Using GPAW with PBE, I looked for the share of Si replaced by Ga at which the lattice parameter c of SiGeC (C2/m) came to 5.043 Å, allowing a deviation of 0.006 Å. Only the settings 0, 8.33, 12.5 and 25 % were available for runs, so I could not check anything in between.

The first run, at 0 %, gave 4.972 Å.

The result from the first run, made at an end setting, was too low. Because no setting existed past that end, the search could only continue in one direction, and 12.5 % gave 5.054 Å.

The results at 0 % and 12.5 % bracketed the target, so I ran 8.33 % next, between them, and got 5.026 Å.

The search ended without a match. 5.043 Å lay between the results for the neighbouring settings 8.33 % and 12.5 %, yet both missed it by more than the tolerance. I reported 12.5 %, which gave 5.054 Å, as the closest. Linear interpolation between the two put the target at roughly 10.9 %.